The question is which pressure gives FeAsCl (Pmn2_1) a lattice parameter a of 3.33 Å, allowing a deviation of 0.01 Å. I answer it with VASP, at the PBEsol level. I can only run calculations at the following settings: 0, 2.5, 5 and 7.5 GPa.

I start at 0 GPa and obtain 3.39 Å. So far the result is too high. It is known that pressure usually shortens the lattice parameters. This points me to 5 GPa, and that run gives 3.35 Å. A linear estimate from the last two runs puts the target near 7.5 GPa. I run at 7.5 GPa, the closest available setting, and get 3.33 Å. This meets the target of 3.33 Å within the tolerance, so no further run is needed.